Calculations with AM05 in SIESTA 5.4.2 are used to identify which of 8 crystals of space group Pm-3m that contain sulfur reaches a band gap of 2.38 eV, within 0.10 eV. The candidates are treated one at a time. For each candidate, the mean atomic mass is available in advance, as shown here.

```
candidate  mean atomic mass (u)
Li8SeS3                      19
BaCa3S4                      48
K8SeS3                       41
Ca3SnS                       54
Zn4S3O                       47
Mg4Se3S                      46
Na8SeS3                      30
Zn4SO3                       43
```

For crystals of space group Pm-3m that contain sulfur, earlier work suggests a general tendency: where the mean atomic mass is higher, the band gap is mostly smaller. The search makes use of this.

1. Beginning with Mg4Se3S, the band gap is found to be 1.99 eV.
2. With the value below the target, Zn4SO3 is chosen for its lower mean atomic mass of 43 u. Its result is 1.08 eV.
3. The outcome for Zn4SO3 runs against the rule of thumb and takes the value away from the target. Other factors besides the mean atomic mass must play a part, and the search continues. With the value below the target, K8SeS3 is chosen for its lower mean atomic mass of 41 u. Its result is 2.44 eV.

The result identifies this crystal as the one sought, which concludes the search.